This search looks for the share of In replaced by Al that brings the volume per atom of GaIn3N4 (Pm) to 11.64 Å³ within 0.20 Å³. All runs use LDA in CP2K 2026.2. Runs are possible at 0, 33.3, 66.7 and 100 % only, so the answer has to be one of these settings.

The first run, at 100 %, gives 10.42 Å³. With the first setting already at the limit of the range and its result too low, every remaining candidate lies on one side. Next in line is 33.3 %, with a result of 12.93 Å³. Drawing a straight line through the last two results puts the target at about 68 %. Of the available settings, 66.7 % is nearest, and it gives 11.59 Å³. With this value inside the tolerance, the search stops after three runs.